Using MACE-MPA-0 in MACE, the volume per atom of Al2SbAs (R3m) is calculated at several values of the biaxial strain in the (0001) plane until it comes to 26.911 Å³, within 0.050 Å³. The available settings are -1.5, -0.75, 0, +0.75 and +1.5 %. Runs at other values are not possible.

The first run, at 0 %, gives 26.351 Å³. Current value: too low. Because stretching a crystal usually gives it more volume, the search moves toward +0.75 %. Result: 26.619 Å³. The linear estimate from the last two runs is about +1.57 %. The nearest setting that can be used is +1.5 %. It gives 26.892 Å³. Since this lies within the tolerance, the setting is accepted and the search ends.

For reference, here are the runs described above, listed in the order they were done.

```
strain (%)  volume per atom (Å³)
0                         26.351
0.75                      26.619
1.5                       26.892
```